The objective was a volume per atom of 14.53 Å³ (tolerance 0.02 Å³) for LuV4AgO12 (P-1), adjusted through the biaxial strain in the (001) plane. Runs were done in the unnamed plane-wave code with PBEsol. Only the settings -1, -0.5, 0, +0.5 and +1 % were available for runs.

The search started at 0 %, which gave 14.63 Å³. It was known that stretching a crystal usually gives it more volume. As the current value was too high, the search moved to -1 %, which gave 14.42 Å³. By linear estimate from the two latest runs, the target lay near -0.48 %. The next run used -0.5 % and gave 14.53 Å³. The result met the target of 14.53 Å³ within the tolerance, so no further runs were made.